Finding the strain along [001] under uniaxial stress that gives Hf2Ni2Sn (P4/mbm) a target transverse strain

We want the strain along [001] under uniaxial stress at which Hf2Ni2Sn (P4/mbm) has a transverse strain of −0.5 %, give or take 0.1 %. The runs below use SevenNet-0 in SevenNet 0.13.0. The settings available are -1, -0.5, +0.5 and +1 %. No other values can be run.

The first run, at −0.5 %, gives 0.2 %. The value so far is too high. Since a crystal that is stretched in one direction usually shrinks across it, the next setting to try is +0.5 %, and that gives −0.2 %. Drawing a straight line through the last two points puts the target near +1.25 %. The closest setting I can use is +1 %, and it gives −0.5 %. The result is within the tolerance around the target, which ends the search after three runs.